This section describes a search for the strain along [110] under uniaxial stress that brings the uniaxial stress of LaFeSi (P4/nmm) to 0.72 GPa, with a tolerance of 0.10 GPa. All runs use MACE-MPA-0 in MACE. Only the settings -1, -0.5, +0.5 and +1 % are available for runs.

A first calculation at −0.5 % yields −0.72 GPa. The next setting is +1 %, since the value so far is too low and more stretching needs more tensile stress. The run with +1 % returns 1.36 GPa. The last two runs are joined by a straight line, which meets the target at roughly +0.54 %. A run at +0.5 %, the nearest available setting, yields 0.69 GPa. This is within the tolerance around the target of 0.72 GPa, and the search is ended after three runs.